This entry follows a search through 10 crystals that contain scandium for a volume per atom of 13.415 Å³, within 0.300 Å³. Each candidate is calculated in turn with r2SCAN+rVV10, using the unnamed code.

Here is the mean atomic mass of every candidate, known beforehand:

| candidate | mean atomic mass (u) |
|---|---|
| ScIn3C3 (P6_3/mmc) | 60.78 |
| La2ScAlO6 (C2/m) | 44.58 |
| La2ScInO6 (C2/m) | 53.36 |
| ScTl3C3 (P6_3/mmc) | 99.16 |
| La2ScGaO6 (C2/m) | 48.85 |
| Sc3O (P6_322) | 37.72 |
| ScAl3C3 (P6_3/mmc) | 23.13 |
| ScB2N3 (P-6m2) | 18.10 |
| ScPO4 (I4_1/amd) | 23.32 |
| ScGa3C3 (P6_3/mmc) | 41.45 |

Among crystals that contain scandium, a higher mean atomic mass has mostly gone with a larger volume per atom in earlier results, and the search uses that as a guide. Starting with La2ScGaO6, we get 12.406 Å³. Since that is too low, we pick La2ScInO6, whose mean atomic mass is higher at 53.36 u. Its result is 13.576 Å³. So this is the crystal we were looking for.